Using LDA in the unnamed plane-wave code, I vary the isotropic strain until the shortest interatomic distance of ZnO (wurtzite) is 1.920 Å to within 0.003 Å. For this, I am restricted to runs at -3, -2.4, -1.8, -1.2, -0.6 and 0 %.

Run 1 at 0 %: 1.944 Å.

So far the result is too high. I know that stretching the lattice lengthens the bonds, so the next setting to try was −0.6 %. It gave 1.932 Å.

A straight line through the last two runs reaches the target at about −1.20 %. The nearest setting available is −1.2 %, which gives 1.920 Å.

Close enough to 1.920 Å. Search done.